**Finding the biaxial strain in the (11-20) plane that gives AlGaIn2O6 (P-6m2) a target mean nearest-neighbour distance**

Using PBEsol in VASP, I searched for the biaxial strain in the (11-20) plane that gives AlGaIn2O6 (P-6m2) a mean nearest-neighbour distance of 1.9469 Å, within 0.0020 Å. The available settings are -2, -1, 0, +1 and +2 %, and I have no runs between them.

Starting at 0 %, I get 1.9639 Å.

Because stretching a crystal usually moves its atoms apart and the current value is too high, the next setting to try is −2 %. It gives 1.9395 Å.

The last two runs, joined by a straight line, point to about −1.4 %. I take −1 % as the nearest setting and obtain 1.9513 Å.

I could not find a setting within the tolerance. −2 % and −1 % are adjacent settings whose results bracket 1.9469 Å, yet both miss it. −1 % comes closest, at 1.9513 Å. Interpolating linearly between them puts the target at about −1.4 %.